Using MACE with MACE-MPA-0, we screen 15 crystals that contain yttrium one by one for a density of 6.9 g/cm³ within 0.1 g/cm³. Known values of mean atomic mass for all candidates are given below.

<table>
<tr><th>candidate</th><th>mean atomic mass (u)</th></tr>
<tr><td>YAs (rock salt)</td><td>81.91</td></tr>
<tr><td>GdY2N3 (P-3m1)</td><td>62.85</td></tr>
<tr><td>YSc2Al2GaN6 (C2)</td><td>32.21</td></tr>
<tr><td>Y3Ta2Al3O14 (C2)</td><td>42.43</td></tr>
<tr><td>SrYTaZnO6 (F-43m)</td><td>51.89</td></tr>
<tr><td>LaYCu2Sb4 (P4mm)</td><td>105.24</td></tr>
<tr><td>Y3Sc4InN8 (Pm)</td><td>42.09</td></tr>
<tr><td>NaYO2 (P6_3/mmc)</td><td>35.97</td></tr>
<tr><td>Y2Fe3CoB4 (C222)</td><td>44.75</td></tr>
<tr><td>YInGeSe4 (I-4m2)</td><td>84.61</td></tr>
<tr><td>YGaO3 (R32)</td><td>41.33</td></tr>
<tr><td>Y2GeSnO7 (Cm)</td><td>43.74</td></tr>
<tr><td>YGa3B4O12 (R32)</td><td>26.67</td></tr>
<tr><td>YRu3Si2 (P6/mmm)</td><td>74.71</td></tr>
<tr><td>Y2Re4Si2BC (C2/m)</td><td>100.16</td></tr>
</table>

Guided by earlier results, in which crystals that contain yttrium with a higher mean atomic mass mostly show a higher density, the search proceeds accordingly.

The first candidate, YRu3Si2, gives 7.6 g/cm³. This is too high, so a crystal with a lower mean atomic mass follows: SrYTaZnO6 (51.89 u), giving 6.7 g/cm³. A linear estimate places the target near a mean atomic mass of 56.96 u. The closest remaining candidate, GdY2N3 at 62.85 u, yields 6.9 g/cm³. The search stops here: this is the crystal sought.